I looked for the thickness of a film with (110) faces at which CoGe (CsCl type) has a maximum atomic spin moment of 0.55 μB, within 0.02 μB. The runs used AM05 in SIESTA. All crystal structures come from an earlier relaxation with PBEsol. The calculations can only be done at 6.1, 8.2, 10.2 and 12.2 Å, so those are the values to pick from.

First I tried 6.1 Å. The result was 0.00 μB. My first run was at an end of the range. The value came out too low. That leaves settings on one side only, so I moved to 10.2 Å. It gives 0.55 μB. This lies within the tolerance of the target. The search took two runs.